Here we look for a pressure that brings the c-axis Drude plasma energy of VB2 (P6/mmm) to 6.81 eV. The tolerance is 0.01 eV. The runs use PBEsol in the unnamed code. Only a fixed set of settings can be run: 0, 5, 10 and 15 GPa.

The first run, at 0 GPa, gives 6.71 eV. Since the first setting was at the end of the list and gave a value that is too low, the remaining settings all lie on one side. We take 10 GPa. The result is 6.90 eV. From the last two runs, a linear estimate puts the target at about 5.3 GPa. We take 5 GPa, the closest available. It gives 6.81 eV. Good, that is within the tolerance. No more runs are needed.